Among 13 crystals of space group P2/m, one with a formation energy of −0.3704 eV/atom within 0.0400 eV/atom is the goal. We compute the formation energy candidate by candidate with r2SCAN in VASP.

Earlier calculations supply the mean nearest-neighbour distance for all candidates, and the table below lists them.

| candidate | mean nearest-neighbour distance (Å) |
|---|---|
| WMo3N4 | 2.17 |
| SrNb2C2 | 2.22 |
| ScInAg2S4 | 2.41 |
| HfWTe2Se2 | 2.65 |
| Al3SbAs2 | 2.67 |
| TiAl | 2.71 |
| InCdS2Cl | 2.57 |
| CuAu3Sb4 | 2.75 |
| VWCN | 2.11 |
| HfTaC2 | 2.26 |
| ZrTi2N3 | 2.16 |
| TiTa7 | 2.85 |
| SrHf5 | 3.06 |

For crystals of space group P2/m, earlier results link a larger mean nearest-neighbour distance to a higher formation energy in most cases, and the search relies on this link.

1. We begin with ScInAg2S4 and obtain −0.9606 eV/atom.
2. That is too low, so the next candidate has a larger mean nearest-neighbour distance: TiAl, at 2.71 Å. It gives −0.3685 eV/atom.

At −0.3685 eV/atom, TiAl lies close enough to −0.3704 eV/atom, and two runs complete the search.